We calculate the work function of 13 films with (010) faces that contain silicon with PBE in the unnamed code, one candidate at a time, until one comes within 0.050 eV of 4.241 eV. From earlier calculations, the mean nearest-neighbour distance of every candidate is already known:

<table>
<tr><th>candidate</th><th>crystal structure</th><th>film</th><th>mean nearest-neighbour distance (Å)</th></tr>
<tr><td>CaLaZr2Si4(010)</td><td>–</td><td>8 Å, La at the surface</td><td>2.6468</td></tr>
<tr><td>HfTiSi2(010)</td><td>–</td><td>8 Å, Hf at the surface</td><td>2.6403</td></tr>
<tr><td>Ni2SiGe(010)</td><td>Pmc2_1</td><td>11.5 Å</td><td>2.3051</td></tr>
<tr><td>Ti2SiGe(010)</td><td>C2/m</td><td>5.5 Å</td><td>2.6369</td></tr>
<tr><td>TiWSi2(010)</td><td>–</td><td>8 Å, W at the surface</td><td>2.6354</td></tr>
<tr><td>W2Si3Ge(010)</td><td>–</td><td>12 Å, Ge at the surface</td><td>2.5585</td></tr>
<tr><td>ZrTiSi2(010)</td><td>–</td><td>8 Å, Zr at the surface</td><td>2.6479</td></tr>
<tr><td>SiGe2Pb(010)</td><td>Pmn2_1</td><td>8.5 Å</td><td>2.4826</td></tr>
<tr><td>ZrHf2TaSi4(010)</td><td>–</td><td>11 Å, Ta at the surface</td><td>2.5585</td></tr>
<tr><td>TiVSi4(010)</td><td>Amm2</td><td>8.7 Å</td><td>2.4625</td></tr>
<tr><td>NiIrSi2(010)</td><td>Pmc2_1</td><td>11.9 Å</td><td>2.3274</td></tr>
<tr><td>PtSi(010)</td><td>Pnma</td><td>3.6 Å</td><td>2.4490</td></tr>
<tr><td>ZrVW2Si4(010)</td><td>–</td><td>10 Å, V at the surface</td><td>2.4844</td></tr>
</table>

In earlier results for films with (010) faces that contain silicon, the work function was mostly smaller where the mean nearest-neighbour distance was larger. We use that to pick the next candidate.

Our first calculation is for NiIrSi2(010), with a result of 4.676 eV. Too high, so we pick a candidate with a larger mean nearest-neighbour distance. PtSi(010) has 2.4490 Å and gives 5.033 eV. The result for PtSi(010) moved away from the target, against the rule of thumb, so mean nearest-neighbour distance is clearly not the only thing that matters. We need to come down, so we try TiWSi2(010), whose mean nearest-neighbour distance of 2.6354 Å is larger. The calculation gives 4.280 eV. That matches 4.241 eV within the tolerance, so this crystal is the one, found after three runs.